Among 13 sheets that contain hafnium, a crystal with a band gap of 0.38 eV, within 0.05 eV, was sought. The band gap was calculated for one candidate at a time with PBE+D3(BJ) in the unnamed plane-wave code. Earlier calculations give the following values of the mean nearest-neighbour distance for the candidates.

| candidate | form | mean nearest-neighbour distance (Å) |
|---|---|---|
| ZrHfSnSe6 | 3 layers | 2.685 |
| HfPt2S6 | single layer | 2.416 |
| SrHfTe6 | single layer | 3.067 |
| Hf2Se3S | single layer | 2.618 |
| HfSe2 | turned 180°, Se over Se | 2.673 |
| ZrHf2Se6 | 4 layers | 2.672 |
| Zr3HfSe8 | 2 layers | 2.679 |
| ZrHf2S6 | single layer | 2.546 |
| HfTiSe2S2 | single layer | 2.504 |
| Hf3SeS5 | 2 layers | 2.549 |
| ZrHfTe2Se2 | 4 layers | 2.741 |
| ZrHf2Te2S4 | single layer | 2.617 |
| ZrHfTaSe6 | 2 layers | 2.630 |

The choice of candidates relied on earlier results for sheets that contain hafnium, in which the band gap is mostly smaller where the mean nearest-neighbour distance is larger.

For ZrHfSnSe6, the first candidate, the calculated band gap is 0.00 eV. Too low. Moving to a smaller mean nearest-neighbour distance, the next candidate is Hf3SeS5 (2.549 Å), which yields 0.87 eV. A straight line through the last two points reaches the target at a mean nearest-neighbour distance of about 2.626 Å. Among the candidates not yet calculated, ZrHfTaSe6 (2.630 Å) is closest and yields 0.00 eV. A straight line through the last two results puts the target at a mean nearest-neighbour distance of about 2.595 Å. Of the remaining candidates, ZrHf2Te2S4 (2.617 Å) comes nearest and gives 0.42 eV. The result matches the target of 0.38 eV within the tolerance, so this is the crystal sought.